Target: mean nearest-neighbour distance of W2MoSe3S3 (single layer) at 2.4619 Å ± 0.0010 Å. Variable: biaxial strain in its plane. Method PBE, program GPAW 26.7.0. Runs are available only at 0, +1, +2 and +3 %.

The first calculation, at +2 %, gives 2.4681 Å. +1 % was chosen next because stretching a crystal usually moves its atoms apart and the value so far is too high. It gives 2.4615 Å. The result is close enough to 2.4619 Å. Search ends.